This search looked for a crystal among 10 crystals of four elements with a band gap of 6.8 eV, within 0.1 eV. The band gap was computed one candidate at a time, with vdW-DF-cx in SIESTA. All crystals had first been relaxed with PBE, and these structures were then used for the calculations. The table below gives the mean atomic mass of every candidate, which was known before the search.

| candidate | structure | mean atomic mass (u) |
|---|---|---|
| Al7Sb3AsP3 | P1 | 51.6 |
| CaZnSn2O6 | R3 | 43.9 |
| NbIr2RuO8 | Cmm2 | 58.9 |
| CoNiCuSn | P2_1/m | 75.0 |
| ScAlInN3 | Cc | 38.1 |
| BaCdSbF | P4/nmm | 97.6 |
| Rb3NaMg4F12 | Im-3m | 30.2 |
| ZnIn4CdO8 | F-43m | 54.6 |
| Ba2TiSnO6 | P4/mmm | 53.7 |
| BaSrHf2O6 | P4/mmm | 67.8 |

For crystals of four elements, earlier results had shown that a higher mean atomic mass mostly went with a smaller band gap. The next candidate was chosen with this in mind. First, NbIr2RuO8 was calculated, giving a band gap of 0.0 eV. This was too low, so a crystal with a lower mean atomic mass was chosen next: Rb3NaMg4F12, whose mean atomic mass was 30.2 u. It gave 6.8 eV. Since this was close enough to 6.8 eV, this crystal was the one looked for and the search ended after two runs.